Finding the biaxial strain in the (0001) plane that gives Y2CdP2Br2 (R3m) a chosen band gap

For Y2CdP2Br2 (R3m), the question is at which biaxial strain in the (0001) plane the band gap reaches 0.788 eV, within 0.004 eV. Calculations with r2SCAN in VASP 6.6.1 answer it one run at a time. The calculations can only be carried out at a fixed set of settings, namely -1.5, -0.75, 0, +0.75 and +1.5 %.

At −1.5 %, the starting point, the result is 0.703 eV. The first run already used a setting at one end of the available range, and its result came out too low. That leaves only settings on one side to try, so the next run uses −0.75 %. It gives 0.732 eV.

The last two points, joined by a straight line, suggest about +0.70 %. So the next run is at +0.75 %, the nearest setting, with a result of 0.776 eV. A straight line through the last two runs reaches the target at about +1.16 %. The nearest available setting is +1.5 %, which gives 0.790 eV. At +1.5 % we get 0.790 eV, close enough to 0.788 eV. The search is complete after four runs.